The task is to find, among 11 crystals that contain titanium, a crystal with a minimum direct gap of 2.27 eV, give or take 0.04 eV. We compute the candidates one by one with PBEsol in VASP. Geometries were taken from an earlier relaxation with r2SCAN.

For all candidates, the mean atomic mass is known in advance:

| candidate | mean atomic mass (u) |
|---|---|
| Ba2TiPbO6 (Amm2) | 63 |
| TiO2 (P2_1/c) | 27 |
| Ti2ZnGeO6 (R3) | 33 |
| SrTi2PbO6 (P4/mmm) | 49 |
| CaTiO3 (Cmcm) | 27 |
| HfTiS4 (Pc) | 59 |
| BaSr2Ti3O9 (Cmmm) | 40 |
| Sr3Ti2O7 (I4/mmm) | 39 |
| Hf3TiO8 (Cmmm) | 59 |
| Ba2TiSnO6 (Pmm2) | 54 |
| KLaTi2O6 (Pmm2) | 37 |

We use a trend from earlier results for crystals that contain titanium: where the mean atomic mass is higher, the minimum direct gap is mostly smaller.

1. The search begins with Hf3TiO8. The result is 1.67 eV.
2. This is too low, so we pick a crystal with a lower mean atomic mass: BaSr2Ti3O9, at 40 u. It gives 1.95 eV.
3. The value is below the target. We move to a lower mean atomic mass and try Ti2ZnGeO6 (33 u), which gives 1.79 eV.
4. Ti2ZnGeO6 does not follow the rule of thumb and lands further off. The mean atomic mass is not the whole story. We go on. Since the result is too low, the next candidate has a lower mean atomic mass: TiO2, at 27 u, giving 2.28 eV.

This is the crystal we wanted. We stop here.